For Si5Ge3 (P-43m), the pressure is sought at which the lattice parameter a comes to 5.481 Å, with a tolerance of 0.002 Å. Each run is a PBEsol calculation in VASP. Calculations are available only at 0, 0.5, 1, 1.5 and 2 GPa.

A first calculation at 0 GPa yields 5.512 Å. It is known that pressure usually shortens the lattice parameters. Given a result that is too high, the search continued with 1 GPa, which gave 5.491 Å. A linear estimate from the last two runs places the target near 1.48 GPa. The closest setting that can be used is 1.5 GPa, and it yields 5.481 Å. The value falls within the tolerance, which ends the search after three runs.